Which of the crystals of four elements comes closest to the wanted Debye temperature

Among 16 crystals of four elements, one is sought whose Debye temperature equals 108.23 K to within 20.00 K. Candidates are calculated one by one with PET-OMat-S in UPET 0.3.1. The mean atomic mass of each candidate is already known and is listed below.

| candidate | mean atomic mass (u) |
|---|---|
| Al2GaP2N (Imm2) | 33 |
| HfNb4C2N3 (R3m) | 62 |
| WMoSi2Ge2 (Cmm2) | 80 |
| Al4Ni4CuIr (Cm) | 60 |
| Si5GeP2N6 (Pm) | 26 |
| HfAlSiC (R3m) | 61 |
| AlBPN (P3m1) | 21 |
| AlGa3SbAs3 (R3m) | 73 |
| MnFe4Co6Ni5 (Fmmm) | 58 |
| HfTi3Si4Ge4 (C2) | 60 |
| SrCaAsI (Pmm2) | 82 |
| Al4SbAsP2 (Pmm2) | 46 |
| WMoSi2Ge2 (Amm2) | 80 |
| Ga5SbAs3P (R3m) | 73 |
| Ni2Sb2PCl (P2_1) | 71 |
| Hf2FeAgO6 (R3) | 62 |

Among crystals of four elements, a higher mean atomic mass has mostly gone with a lower Debye temperature in earlier results. The choice of candidates follows this.

The calculation for HfTi3Si4Ge4, the first candidate, yields 483.08 K. The value lies above the target. Next comes SrCaAsI, which has a higher mean atomic mass, namely 82 u, and gives 100.71 K. The result matches the target of 108.23 K within the tolerance. This crystal is the one looked for.